# What strain along [111] under uniaxial stress gives GeSn (zinc blende) the transverse strain we are after

To find the strain along [111] under uniaxial stress at which GeSn (zinc blende) has a transverse strain of 0.166 % (within 0.020 %), I did a series of PBE runs with VASP. The calculations can only be run at -1, -0.5, +0.5 and +1 %.

To begin with I did a run at -1 % and got 0.211 %.
Because a crystal that is stretched in one direction usually shrinks across it, a value that is too high tells you which side of the range to search. I therefore went to +0.5 % and got -0.102 %.
Since the target falls between what -1 % and +0.5 % gave, I did a run at -0.5 %, which lies between the two, and got 0.105 %.
None of the available settings gets within the tolerance. The target of 0.166 % sits between the results for -1 % and -0.5 %, adjacent settings, and the better of them is -1 % with 0.211 %. A linear interpolation suggests the target would be reached at about -0.79 %.